The question for this entry: at which share of Cd replaced by Zn does the mean nearest-neighbour distance of CdTe (zinc blende) reach 2.688 Å, within 0.009 Å? We answer it with PBE+D3 calculations in CP2K 2026.2. Only 0, 25, 50, 75 and 100 % are available as settings for a run.

The first run, at 0 %, gives 2.841 Å. The first run sat at one end of the available range and came out too high, so only settings on one side remain. The next run uses 50 % and gives 2.713 Å. Going further in the same direction, we run at 75 % and obtain 2.687 Å. This is close enough to the target of 2.688 Å, and the search stops after three runs.